I searched 11 crystals of four elements for one with a volume per atom of 10.903 Å³, allowing 0.800 Å³ either way. The volume per atom of each candidate came from a separate r2SCAN calculation in the unnamed code. Before starting, we already had the mean atomic mass for all candidates, given in the following table.

```
candidate   structure  mean atomic mass (u)
Zn2CdWO6         Imm2                 52.30
Ca2TaBiO6        Pmm2                 56.61
NaScBi2As2       Pmm2                105.96
ZnCd4Te4Se      I-4m2                110.44
AlSbAsP           R3m                 63.66
ZrHfNbN3         P3m1                 67.44
Ta2NbPO10        Pmm2                 46.13
Al3CuPtRh        P4mm                 73.75
Si2GeSnO8        Imm2                 31.29
Hg5Te2Se2S        R3m                144.82
ZrTiPb2O6         R3m                 64.95
```

For crystals of four elements, earlier results suggest a trend: the mean atomic mass and the volume per atom tend to rise together, so those with a higher mean atomic mass mostly have a larger volume per atom. This guides which one to pick.

The search begins with AlSbAsP. Its volume per atom is 26.847 Å³.

The result is above the target. I therefore moved to a crystal with a lower mean atomic mass, namely Si2GeSnO8 (31.29 u), which gives 9.244 Å³.

A linear estimate from the last two runs gives a mean atomic mass of roughly 34.34 u. The nearest crystal still available is Ta2NbPO10 (46.13 u), with a result of 11.444 Å³.

That is close enough to 10.903 Å³, so the search stops with this crystal.